Goal: a mean nearest-neighbour distance of 2.4501 Å, to within 0.0070 Å. The candidates are 13 crystals that contain platinum. PBE+D3(BJ) calculations in VASP are run for one at a time. For every candidate, the mean atomic mass is known in advance:

```
candidate    structure  mean atomic mass (u)
PtO2         CdI2 type                 75.69
Pt4Te2Se5S        P3m1                121.87
VPtSe2S2         P-3m1                 78.01
Pt3Se2S4         P-3m1                 96.82
TiPt4Te5Se5       P3m1                124.07
Pt3Te2          I4/mmm                168.09
PtSn2Se6           R-3                100.70
Hf3PtS8           P2/m                 82.25
Pt2Se3S           P2/m                109.86
ZrPtS4            P2/c                 69.09
HfPtSe2S2         C2/m                 99.27
PtSn2SeS5           Cm                 74.64
PtMoSe4          P-6m2                101.15
```

We can use a trend here. Earlier results for crystals that contain platinum show that the mean nearest-neighbour distance is mostly larger where the mean atomic mass is higher. This points to the next candidate.

1. The search begins with PtSn2Se6. It gives 2.5712 Å.
2. The value is above the target. Next is VPtSe2S2, with a lower mean atomic mass of 78.01 u. It gives 2.4524 Å.

The result matches 2.4501 Å within the tolerance. The search among the crystals stops here.